You wanted to know at which strain along [11-20] under uniaxial stress NbW2Mo3C6 (P3m1) has a volume per atom of 10.84 Å³, to within 0.02 Å³. I ran PBE in VASP at several settings to find out. For the setting itself, the options are limited to 0, +1.5, +3 and +4.5 %.

At 0 %, the first result was 10.65 Å³.

With the current value too low, and given that stretching a crystal usually gives it more volume, the sensible next step was +3 %. It produced 10.81 Å³.

Since the last step moved toward the target without reaching it, I continued to +4.5 % and got 10.89 Å³.

Neither of the adjacent settings +3 % and +4.5 % gets within the tolerance, although 10.84 Å³ lies between what they give. The best of them is +3 %, with 10.81 Å³. By linear interpolation the target would be reached at about +3.6 %, which is not one of the available settings.